In this example we ask at which thickness of a film with (0001) faces the band gap of Na3Bi (P6_3/mmc) reaches 0.467 eV, within 0.007 eV. We answer the question with calculations using r2SCAN in GPAW 26.7.0. The calculations can be carried out only at the following settings: 4.8, 9.6, 14.4 and 19.2 Å.

To begin with, we try 9.6 Å, and the result is 0.547 eV.

The result exceeds the target. With only one point, the right direction is unknown, so a second calculation follows at 19.2 Å. It gives 0.439 eV.

The target lies between the results at 9.6 Å and 19.2 Å, so we next try 14.4 Å, which lies between them. It gives 0.471 eV.

Since this value is close enough to the target of 0.467 eV, the search is complete. It took three runs.